Selecting from crystals of space group Cm by minimum direct gap

Our task is to find, among 11 crystals of space group Cm, a crystal with a minimum direct gap of 3.01 eV, within 0.08 eV. Each candidate is calculated in turn with PBE+D3(BJ), using VASP. Earlier calculations provide the mean nearest-neighbour distance for each of the candidates, and we collect these values in the table that follows.

```
candidate    mean nearest-neighbour distance (Å)
Ga4N3Cl3                                   1.970
Zr2Se3S                                    2.618
MgHgBr2Cl2                                 2.610
Zr2Hf2Se3S5                                2.571
Al4As3P                                    2.409
TiPt2Se4S2                                 2.440
Sc4Te5Se                                   2.755
W3MoSe3S5                                  2.436
ZrHf3Se2S6                                 2.559
WMoO4                                      2.035
Al2GaBN4                                   1.748
```

For crystals of space group Cm, earlier results suggest that the mean nearest-neighbour distance and the minimum direct gap tend to move in opposite directions: a larger mean nearest-neighbour distance mostly comes with a smaller minimum direct gap. This helps us choose among the candidates. Our first choice is Ga4N3Cl3, for which we obtain 2.14 eV. Since the value is too low, the search turns to a smaller mean nearest-neighbour distance, choosing Al2GaBN4 (1.748 Å). It gives 3.00 eV. This crystal thus meets the target of 3.01 eV within the tolerance, and the search is complete after two runs.